## Finding the strain along [0001] under uniaxial stress that gives Al2Ga3As4P (R3m) a chosen density

We want to know the strain along [0001] under uniaxial stress at which Al2Ga3As4P (R3m) has a density of 4.311 g/cm³, to within 0.005 g/cm³. The runs below were done with PBE in VASP 6.6.1. Results can be looked up for the settings -2, -1, 0, +1 and +2 %, but not for any intermediate setting.

The first run, at 0 %, gives 4.274 g/cm³. At this point the result is too low. It is known that stretching a crystal usually lowers its density. The search therefore continues with -1 %, and the value becomes 4.301 g/cm³.

Right direction, not far enough. The next run is at -2 %, which gives 4.327 g/cm³. Neither -2 % nor -1 %, which are adjacent settings, gives a result within the tolerance, although 4.311 g/cm³ falls between their results. Of the two, -1 % is closer, with 4.301 g/cm³. A linear estimate places the crossing at about -1.4 %.